The task is to find, among 9 point defects in crystals that contain nitrogen, a crystal with a change in volume per atom of 3.779 % within 0.200 %. We calculate one candidate after another with PET-OMAD-S, using UPET 0.3.1.

Earlier calculations supply the distance to the site's neighbours for all candidates, and I list them here.

```
candidate,crystal structure,defect,mean distance to neighbours (Å)
Ti2TaWN4,P3m1,12.5% O,2.23
Zr2HfN3,I4/mmm,"P-doped, cell of 30 atoms",2.44
Zr2AlN,P6_3/mmc,25% Hf,2.21
Ti4MoN5,C2/m,"S-doped, cell of 30 atoms",2.37
Hf6C5N,C2/m,8.33% Zr,2.31
AlGaPN,Pmm2,"Zn-doped, cell of 32 atoms",2.20
Hf4N3,R3m,8.33% B,2.27
TiW3C2N2,P3m1,"Si-doped, cell of 32 atoms",2.32
ScN,rock salt,"Ga-doped, cell of 32 atoms",2.22
```

Earlier results show a trend for point defects in crystals that contain nitrogen. When their distance to the site's neighbours is larger, their change in volume per atom is mostly larger as well, so I let this guide the choice.

Our first calculation treats Si-doped TiW3C2N2 and gives a change in volume per atom of 3.140 %.

The value falls short of the target. We therefore try S-doped Ti4MoN5, which has a larger distance to the site's neighbours of 2.37 Å, and obtain 3.786 %.

The result falls within the tolerance, so this is the crystal the search is after.